Among 10 crystals of space group I4/mmm, we look for one with a density of states near the Fermi level of 0.428 states/eV per atom, to within 0.020 states/eV per atom. Candidates are calculated one after another with HSE12s in the unnamed plane-wave code. Known values of the mean atomic mass for the candidates are listed here.

| candidate | mean atomic mass (u) |
|---|---|
| TaVGe | 102 |
| NiAgSn | 95 |
| TaNbGe | 115 |
| MoSi2 | 51 |
| InNiSn | 97 |
| Al4Co2AgRu | 54 |
| Al4Co2RhRu | 54 |
| NiAuSn | 125 |
| HfTaGe | 144 |
| WSi2 | 80 |

Among crystals of space group I4/mmm, a higher mean atomic mass mostly goes with a higher density of states near the Fermi level, as earlier results show. The search uses this to pick candidates. We start with MoSi2 and obtain 0.050 states/eV per atom. Below the target: the next choice is TaNbGe, with a higher mean atomic mass of 115 u, giving 0.441 states/eV per atom. This crystal is the one sought, and the search ends.